## Tuning the maximum zone-centre phonon frequency without LO shift of TiSi (Cmmm) through the biaxial strain in the (100) plane

We want the biaxial strain in the (100) plane at which TiSi (Cmmm) has a maximum zone-centre phonon frequency without LO shift of 351 cm⁻¹, give or take 2 cm⁻¹. To find it we run PET-OMAD-S calculations with UPET 0.3.1. We're limited here, because the only settings available for a run are -2.4, -1.2, 0, +1.2 and +2.4 %.

Our opening run at 0 % yields 369 cm⁻¹.

That is too high, and from a single run we can't tell which way to move, so the second run goes at +2.4 %. It gives 347 cm⁻¹.

The target is somewhere between 0 % and +2.4 %. We pick +1.2 %, which lies between them, and that gives 358 cm⁻¹.

Here the search ends without a setting that works. The target of 351 cm⁻¹ lies between the results for +1.2 % and +2.4 %, which are neighbours among the available settings, but neither result is within the tolerance. The closer of the two is +2.4 %, with 347 cm⁻¹, and a straight line between the two results would reach the target at about +2.0 %.